Si (P6_3/mmc): choosing the biaxial strain in the (0001) plane to obtain a given density

The question is at which biaxial strain in the (0001) plane the density of Si (P6_3/mmc) reaches 2.217 g/cm³, to within 0.005 g/cm³. Calculations with LAMMPS 22 Jul 2025 at the spline MEAM level are used to answer it. Calculations are, however, available only at 0, +1, +2 and +3 %, so the answer must be drawn from these settings alone.

The first run, at 0 %, gives 2.324 g/cm³. It is known that stretching a crystal usually lowers its density. As the result obtained so far is too high, the search moves accordingly to +2 %, where the value is 2.253 g/cm³. Taking the last two results to lie on a straight line gives an estimate of about +3.0 %, and the run is made at the nearest available setting, +3 %. It gives 2.218 g/cm³. As this is within the tolerance of the target, the search is complete, having required three runs in all.